### Finding a target change in volume per atom among point defects in crystals that contain arsenic

Starting from 12 point defects in crystals that contain arsenic, candidates were calculated one by one with SevenNet-0 in SevenNet 0.13.0 to find one with a change in volume per atom of 1.794 %, within 0.100 %. Before the search, the distance to the site's neighbours of each candidate was already known from earlier calculations:

| candidate | crystal structure | defect | mean distance to neighbours (Å) |
|---|---|---|---|
| In2AsP | P-4m2 | 25% Cd | 2.6405 |
| NbSiAs | P4/nmm | In-doped, cell of 24 atoms | 2.7017 |
| Ga2In3As5 | I-4m2 | 10% Te | 2.8913 |
| RbZn4As3 | P4/mmm | 25% Ga | 2.6332 |
| Al2SbAs | R3m | Si-doped, cell of 28 atoms | 2.5402 |
| Al3Ga2AsP4 | R3m | Zn-doped, cell of 30 atoms | 2.3997 |
| Ga4SbAs3 | P3m1 | Pb-doped, cell of 32 atoms | 2.7912 |
| In3AsP2 | Imm2 | 20% Si | 2.5925 |
| FeAsS | P2_1/c | 25% Sn | 2.5147 |
| AlIn5As2P4 | Cm | Pb-doped, cell of 36 atoms | 2.7350 |
| Al5GaSb2As4 | Cm | Si-doped, cell of 24 atoms | 2.4904 |
| In5AsP4 | R3m | 25% S | 2.6698 |

The choice of the next candidate was guided by earlier results for point defects in crystals that contain arsenic: in these, a larger distance to the site's neighbours was mostly found together with a larger change in volume per atom.

First, In2AsP with 25% Cd was calculated, giving 1.103 %.

To raise the value, a larger distance to the site's neighbours was needed. In-doped NbSiAs, with a distance to the site's neighbours of 2.7017 Å, came next and gave 2.341 %.

A linear estimate from the last two results placed the target near a distance to the site's neighbours of 2.6747 Å. The closest remaining candidate was In5AsP4 with 25% S, at 2.6698 Å, which gave 1.854 %.

This crystal met the target of 1.794 % and was therefore the one sought.